**Finding the pressure that gives Nb3P (I-42m) a target lattice parameter a**

The task is to find the pressure at which Nb3P (I-42m) has a lattice parameter a of 9.98 Å, to within 0.02 Å. The calculations use PET-OMat-S in UPET. The available settings are 0, 5, 10 and 20 GPa, and no others can be used for a run.

At 10 GPa, the starting point, the result is 10.11 Å.

So far the result is too high. We know that pressure usually shortens the lattice parameters, and this tells us which side to move to. The next setting is 20 GPa, and it gives 9.98 Å. That is within the tolerance, and the search ends here.